Target: a lattice parameter a of 4.642 Å for Ti3WO8 (P2/m), within 0.002 Å, reached by adjusting the pressure. Method: PET-MAD-S 1.6, in UPET. Calculations are available only at the following settings: 0, 2.5, 5 and 7.5 GPa.

The first run, at 0 GPa, gives 4.683 Å.

Because pressure usually shortens the lattice parameters, a result that is too high tells us which side to search next. The protocol takes 5 GPa and obtains 4.651 Å.

From the last two results a linear estimate of 6.4 GPa follows. The nearest available setting to this is 7.5 GPa, which gives 4.643 Å.

The deviation from the target is now within the tolerance. The search therefore ends after three runs.